At which biaxial strain in the (001) plane does the in-plane stress of Si5GeN8 (Pm) come to 5.756 GPa, within 0.600 GPa? Calculations with SevenNet-l3i5+D3(BJ) in SevenNet answer the question. Runs exist only at the following settings: -1.5, -0.75, +0.75 and +1.5 %.

At -0.75 %, the first calculation yields -3.109 GPa.

Because the value is too low and more stretching needs more tensile stress, the search chooses +1.5 % next. That run returns 5.811 GPa.

This meets the target. The answer is +1.5 %, which gives 5.811 GPa.